# Locating a target electron affinity within a set of films with (11-20) faces that contain selenium

The aim was to identify, among 9 films with (11-20) faces that contain selenium, a crystal whose electron affinity is 3.63 eV to within 0.01 eV, with each candidate calculated in turn by PBE in GPAW.

The following table collects the band gaps of the candidates, which are known from earlier calculations.

```
candidate           crystal structure                    film  band gap (eV)
MgZn2SeS2(11-20)                 P3m1                   5.9 Å            2.5
Mg3Se2S(11-20)                   P3m1                   8.3 Å            2.9
Zn2TeSe(11-20)                    R3m                   8.4 Å            1.7
ZnCdTeSe(11-20)                   R3m                   6.6 Å            1.5
Zn3Te2Se(11-20)                  P3m1                   6.4 Å            1.8
ZnCdSe2(11-20)                   P3m1                   4.2 Å            2.4
Mg2Zn8Se5S5(11-20)                  –  8 Å, Se at the surface            2.4
MgZnSe2(11-20)                    R3m                   6.2 Å            2.2
Sn3Te2Se(11-20)                 P-3m1                   4.5 Å            1.0
```

Since earlier results for films with (11-20) faces that contain selenium show that a larger band gap mostly goes with a smaller electron affinity, the candidates are chosen with this in mind.

Calculated first, MgZn2SeS2(11-20) has an electron affinity of 3.54 eV. With the result below the target, we turned to ZnCdSe2(11-20), whose band gap of 2.4 eV is smaller, and found 3.63 eV. The search therefore ends with this crystal, which is the one that was sought.